Among 11 crystals that contain oxygen, we searched for one with an effective electron mass of 0.20 mₑ to within 0.04 mₑ. Each candidate was calculated in turn with optB86b-vdW as implemented in VASP. The geometries come from an earlier relaxation with PBE. The following table reports, for each candidate, the band gap obtained in earlier calculations.

```
candidate  structure  band gap (eV)
Si3SnO8          P-4           3.75
LaYAl2O6         R32           4.55
AlInCdO4        Imma           1.42
Si3CO8          C2/m           3.16
LaYAl2O6       I-42m           3.70
ScIn3O6           R3           2.03
PbSbAsO6        P312           1.97
Na2TaNbO6       P4/m           1.94
LuAlO3           R32           4.09
NaNbO3           R3c           2.85
YScSiGeO7         P1           4.48
```

For crystals that contain oxygen, earlier results indicate that the effective electron mass is mostly larger where the band gap is larger. The choice of candidates follows this trend.

The first calculation, for Na2TaNbO6, gave 0.43 mₑ. Since the value was above the target, we chose a crystal with a smaller band gap. The choice was AlInCdO4, at 1.42 eV, which gave 0.21 mₑ. It is therefore the crystal that was looked for. The search required two runs.